From 14 crystals of space group Pmm2 that contain antimony, find one with a density of states near the Fermi level of 0.320 states/eV per atom, to within 0.006 states/eV per atom. Candidates are calculated singly with PBEsol in the unnamed code.

Known mean nearest-neighbour distances of the candidates, from earlier calculations, are listed below.

| candidate | mean nearest-neighbour distance (Å) |
|---|---|
| Sr2NbSbO6 | 2.04 |
| In3Ag3AuSb | 2.87 |
| Ag3AuBi3Sb | 2.95 |
| GaIn3Sb3N | 2.54 |
| In3Ag3SnSb | 2.90 |
| Au3Sb | 2.88 |
| GaAu6Sb | 2.83 |
| AlGaSbN | 2.13 |
| In2Co3Pd3Sb2 | 2.55 |
| VSn2SbO6 | 1.98 |
| NbSn2SbO6 | 2.03 |
| Al3Ag3AuSb | 2.69 |
| CuAuSb | 2.67 |
| TaSn2SbO6 | 2.03 |

Since earlier results for crystals of space group Pmm2 that contain antimony mostly pair a larger mean nearest-neighbour distance with a higher density of states near the Fermi level, this trend directs the search.

The search begins with Ag3AuBi3Sb, which gives 0.353 states/eV per atom.

That is too high, so a crystal with a smaller mean nearest-neighbour distance comes next: In3Ag3AuSb, with a mean nearest-neighbour distance of 2.87 Å. It gives 0.354 states/eV per atom.

The rule of thumb fails for In3Ag3AuSb, whose result moved away from the target. Since mean nearest-neighbour distance does not settle it alone, the search goes on. To bring the value down, GaAu6Sb is taken next, since its mean nearest-neighbour distance is smaller (2.83 Å). The result is 0.320 states/eV per atom.

The search therefore ends here, after three runs, with the crystal that reaches 0.320 states/eV per atom.